Finding a given formation energy among crystals that contain niobium

The aim is to identify, among 10 crystals that contain niobium, a crystal with a formation energy of −2.3553 eV/atom within 0.0400 eV/atom, calculating the formation energy of one candidate after another with PBEsol in VASP 6.6.1.

The following table lists the candidates with the mean atomic mass of each, taken as known.

| candidate | structure | mean atomic mass (u) |
|---|---|---|
| SrNbRu2O6 | Fm-3m | 48 |
| NbTl3Se2S2 | Fmm2 | 116 |
| NbVNi6 | C2/m | 62 |
| ZrNbSi4 | C2/m | 49 |
| Nb3CrC2N2 | Cm | 48 |
| ZrTi2NbGe4O16 | I222 | 34 |
| TaNbW2S7O | Cm | 73 |
| TaNb5P6 | Amm2 | 69 |
| TaNbCN | P31m | 75 |
| Ti2NbVN4 | R3m | 37 |

Among crystals that contain niobium, a higher mean atomic mass has generally gone together with a higher formation energy in earlier results, which helps to decide which candidate to try. First to be calculated is ZrNbSi4, which comes out at −0.6183 eV/atom. That is too high, so a crystal with a lower mean atomic mass is chosen next: ZrTi2NbGe4O16, whose mean atomic mass is 34 u. It gives −2.3767 eV/atom. The result lies within the allowed deviation from the target, and this crystal ends the search.